### Biaxial strain in the (001) plane and the c-axis lattice thermal conductivity at 300 K of SiO2 (rutile)

We seek the biaxial strain in the (001) plane for which the calculated c-axis lattice thermal conductivity at 300 K of SiO2 (rutile) equals 121.17 W/(m K) within 2.00 W/(m K). All runs use PET-MAD-S 1.6 in UPET. Calculations are available only at the following settings: -2, -1, 0, +1 and +2 %.

The first run, at 0 %, gives 105.85 W/(m K). This is too low. One run does not show which direction to take, so a second run is made at +2 %, giving 82.25 W/(m K). A linear estimate gives about −1.3 %. The next run uses the nearest available setting, −1 %, and yields 113.48 W/(m K). From a linear estimate based on the last two runs, the target should be reached at roughly −1.7 %. The nearest available setting is −2 %, so the next run is made there. It gives 122.00 W/(m K). This agrees with the target of 121.17 W/(m K) to within the tolerance, which ends the search after four runs.